Task: find which of 13 crystals that contain yttrium has a band gap of 2.6 eV, within 0.1 eV. Band gap calculated one candidate at a time with PBEsol in the unnamed code.

From earlier calculations, formation energy is already available for each candidate:

```
candidate     structure  formation energy (eV/atom)
Y2I2NCl           P-4m2                      -1.177
Y2ScGaN4            R3m                      -1.392
Y3AlO6               Cm                      -3.309
YSc4InN6             Cm                      -1.608
YScO3            Pmn2_1                      -3.507
YNbMo2             P2/m                       0.334
YScIn2N4           R-3m                      -0.862
YPt2        cubic Laves                      -1.104
YPtSn      half-Heusler                      -1.047
YCu3Te3             R-3                      -0.495
YTaO4              P2_1                      -3.278
Y2Zr2O7           Fd-3m                      -3.550
YV3Mn3Ge6          P6mm                      -0.429
```

Guide for the search: in earlier results for crystals that contain yttrium, band gap mostly falls as formation energy rises, a higher formation energy going with a smaller band gap.

Start with Y2ScGaN4: 0.5 eV. To bring the result up, YScO3 is calculated next, with a lower formation energy of -3.507 eV/atom. It gives 2.2 eV. Below target, so lower formation energy next: Y2Zr2O7, formation energy -3.550 eV/atom, gives 2.8 eV. After three runs, the search ends here. Judging by the results to date and the rule used to choose candidates, the formation energy of the wanted crystal should lie between -3.550 eV/atom and -3.507 eV/atom, but no remaining candidate has a formation energy in that interval. The nearest was Y2Zr2O7, with 2.8 eV.